### Minimum direct gap of Ge2Sn2Se3S (Pm) and the strain along [100] under uniaxial stress required for a given value

The task is to find the strain along [100] under uniaxial stress at which Ge2Sn2Se3S (Pm) has a minimum direct gap of 0.768 eV, to within 0.006 eV. The answer is sought through rev-vdW-DF2 calculations in VASP. Calculations are available at the following settings only: -2.4, -1.2, 0, +1.2 and +2.4 %.

The first calculation, at +2.4 %, yields 0.894 eV. At the extreme setting used first, the value was too high. This leaves only the settings on one side to be tried. The run at 0 % gives 0.836 eV. A straight line through the last two runs reaches the target at about -2.8 %. The nearest available setting, -2.4 %, gives 0.769 eV. The result meets the target within the tolerance, and the search stops here, after three runs.